The question: which of 10 crystals that contain oxygen has a density of 6.5 g/cm³, within 0.1 g/cm³? We calculate the density with RPBE in VASP 6.6.1, one candidate at a time. We start from the known mean atomic mass of each candidate:

| candidate | structure | mean atomic mass (u) |
|---|---|---|
| HfWO4 | Cmmm | 71.05 |
| SrFeCO2 | P4/mmm | 37.49 |
| HfRuSn2O6 | P4/mmm | 61.30 |
| WSnO5 | Pmc2_1 | 54.65 |
| YVSi2O8 | I-4m2 | 27.00 |
| Ba2TaAlO6 | Fm-3m | 57.86 |
| SrTiAl2O6 | I-42m | 28.54 |
| TiAl2PbO6 | I-42m | 40.50 |
| CdCu2O3 | P3m1 | 47.92 |
| SrHfAl2O6 | R32 | 41.61 |

Among crystals that contain oxygen, a higher mean atomic mass mostly goes with a higher density, according to earlier results. That helps us pick the next candidate.

The first candidate is HfRuSn2O6, and its density comes out as 7.5 g/cm³.

Too high, so we move to a lower mean atomic mass and try WSnO5 (54.65 u), which gives 6.5 g/cm³.

This crystal meets the target, and we stop after two runs.